At which strain along [100] under uniaxial stress does the band gap of LaYAl2O6 (I-42m) come to 3.587 eV, within 0.020 eV? We answer this with PBEsol runs in Quantum ESPRESSO. The only settings we can calculate are -3.6, -2.4, -1.2 and 0 %.

We start at 0 % and get 3.619 eV. At the extreme setting tried first, the value is too high, so only one direction is open. The next run takes -1.2 % and returns 3.536 eV. No setting meets the target. The neighbouring settings -1.2 % and 0 % bracket 3.587 eV, yet both miss the tolerance. 0 % comes closest at 3.619 eV, and linear interpolation puts the target near -0.5 %.